### Matching a target surface energy across films that contain indium

Among 11 films that contain indium, we look for one with a surface energy of 0.613 J/m² within 0.030 J/m². SevenNet-l3i5 calculations in SevenNet handle one candidate after the other.

The table below shows the mean nearest-neighbour distance of each candidate, as found in earlier calculations.

| candidate | crystal structure | film | mean nearest-neighbour distance (Å) |
|---|---|---|---|
| Al2InAsN2(11-20) | P3m1 | 8.7 Å | 2.008 |
| AlInSbP(11-20) | R3m | 8.6 Å | 2.490 |
| InP(110) | zinc blende | 12.6 Å | 2.562 |
| GaInSb2(11-20) | R3m | 4.5 Å | 2.703 |
| In2CO(11-20) | R3m | 7.4 Å | 2.138 |
| Ga3In2As5(11-20) | R3m | 8.4 Å | 2.504 |
| InCuAu(001) | Cmcm | 11.3 Å | 2.753 |
| MgAlInO4(11-20) | R3m | 6.6 Å | 1.921 |
| ScGaIn2O6(11-20) | P-6m2 | 6.9 Å | 2.001 |
| InGaZnO4(11-20) | R3m | 6.7 Å | 1.960 |
| InN(001) | rock salt | 18.6 Å | 2.328 |

Earlier results for films that contain indium show that those with a larger mean nearest-neighbour distance mostly have a lower surface energy. This guides the choice among the candidates. The search begins with InP(110), which gives 0.568 J/m². The result falls short of the target. We pick AlInSbP(11-20), with a smaller mean nearest-neighbour distance of 2.490 Å, and obtain 0.536 J/m². Contrary to the rule of thumb, AlInSbP(11-20) moves the result away from the target, so the mean nearest-neighbour distance does not tell the whole story. Since the value is too low, we move to a smaller mean nearest-neighbour distance and calculate In2CO(11-20) (2.138 Å), which yields 0.985 J/m². Too high, so we choose InN(001), whose mean nearest-neighbour distance is larger at 2.328 Å. Its result is 0.619 J/m². That matches the target of 0.613 J/m² within the tolerance, and the search ends after four runs.